Which of 12 crystals that contain magnesium has a band gap of 3.70 eV, to within 0.10 eV? To answer this, the band gap is calculated candidate by candidate with r2SCAN, using the unnamed code.

The following table lists the volume per atom of each candidate, as known from earlier calculations.

\begin{tabular}{lrr}
\hline
candidate & structure & volume per atom (Å³) \\
\hline
BaMgAsF & P4/nmm & 23.2 \\
MgH2 & I4\_1/amd & 11.2 \\
MgO & P6\_3/mmc & 11.0 \\
MgO & Ibam & 11.5 \\
RbMgSbO3 & Cm & 22.2 \\
Sr2MgAl3 & P6\_3/mmc & 25.1 \\
MgSe & zinc blende & 26.3 \\
Mg2SO & P4/mmm & 13.8 \\
Mg2SO & P-4m2 & 16.5 \\
MgO & rock salt & 9.3 \\
SrMg2O3 & I4/mmm & 12.5 \\
MgI2 & fluorite & 35.3 \\
\hline
\end{tabular}

For crystals that contain magnesium, earlier results indicate that a larger volume per atom mostly comes with a smaller band gap, so the next candidate is picked accordingly.

We begin with RbMgSbO3, and the calculation gives 3.59 eV. This is too low, so the next candidate should have a smaller volume per atom. We choose Mg2SO (P-4m2), whose volume per atom is 16.5 Å³, and obtain 2.19 eV. Against the expectation, the value for Mg2SO (P-4m2) lies further from the target, which shows that the volume per atom does not determine the outcome by itself. We proceed with the search. Because the last result is too low, we move to MgO (P6_3/mmc), whose volume per atom of 11.0 Å³ is smaller. The calculation yields 4.09 eV. By a straight line through the last two results, the target lies near a volume per atom of 12.1 Å³. SrMg2O3 comes closest among the rest (12.5 Å³) and gives 3.19 eV. To raise the value toward the target, a crystal with a smaller volume per atom is chosen next: MgH2, at 11.2 Å³, which gives 4.11 eV. Since the result lies above the target, we turn to a crystal with a larger volume per atom, namely MgO (Ibam) at 11.5 Å³. It gives 3.75 eV. The crystal therefore matches the target within the tolerance and is the one the search was looking for.